Task: among 9 crystals of space group Pmc2_1 that contain oxygen, find one with a lattice parameter b of 5.2866 Å, within 0.0300 Å. I compute one candidate at a time, using PBE in the unnamed plane-wave code.

Known mean atomic mass for all candidates:

```
candidate     mean atomic mass (u)
MgZnSnO4                        39
Li2MnFeAs2O8                    29
LiInSnO4                        43
InCuSnO4                        52
InAuSnO4                        71
TaNbO5                          51
InAgSnO4                        58
NaInSnO4                        46
MgZnO2                          30
```

For crystals of space group Pmc2_1 that contain oxygen, I know from earlier results that the lattice parameter b is mostly larger when the mean atomic mass is higher. I pick candidates accordingly. InAgSnO4 comes first. It gives 5.8292 Å. That is above the target. Next is MgZnSnO4, with a lower mean atomic mass of 39 u. Result: 5.2938 Å. So this is the one, and I stop here.